Using GPAW with r2SCAN, we locate the strain along [0001] under uniaxial stress at which Mo2As2O (R-3m) reaches a density of 6.026 g/cm³ to within 0.010 g/cm³. The available settings are limited to -1.5, 0, +1.5 and +3 %.

A first run at 0 % gives a value of 5.951 g/cm³.

The current value is too low. Since stretching a crystal usually lowers its density, the next run uses -1.5 % and gives 6.029 g/cm³.

The search therefore ends after two runs, since the result falls within the tolerance.